We look for an elastic constant C44 of 49.2 GPa, within 8.0 GPa, among 14 crystals of space group P4/mmm. One crystal is calculated at a time. The method is PET-MAD-S 1.6, and the program is UPET.

The following values of the mean nearest-neighbour distance were calculated earlier. There is one per candidate.

| candidate | mean nearest-neighbour distance (Å) |
|---|---|
| TiAl2Cu | 2.62 |
| Rb2SnPbI6 | 3.37 |
| TiAl2W | 2.77 |
| Al5InN6 | 1.99 |
| MgPbS2 | 2.84 |
| BeHgS2 | 2.57 |
| In2SbP | 2.91 |
| Sc2AlN3 | 2.12 |
| Ta6PtRh | 2.76 |
| CsCd4AsN2 | 2.55 |
| MgZn3Bi2S | 2.73 |
| InPt6Sb | 2.85 |
| Cs5ICl4 | 3.53 |
| ReWO6 | 1.87 |

Earlier results for crystals of space group P4/mmm show a trend. Those with a larger mean nearest-neighbour distance mostly have a lower elastic constant C44. This trend guides the choice of candidates. For MgPbS2, the first candidate, the elastic constant C44 is 25.1 GPa. This lies below the target. Next is MgZn3Bi2S, whose mean nearest-neighbour distance is smaller, at 2.73 Å. Its result is 15.3 GPa. The result for MgZn3Bi2S moved away from the target, against the rule of thumb. So the mean nearest-neighbour distance is not all that counts. The search goes on. With the value too low, BeHgS2 comes next for its smaller mean nearest-neighbour distance of 2.57 Å, and it gives 46.2 GPa. This crystal reaches 49.2 GPa within the tolerance. The search stops here.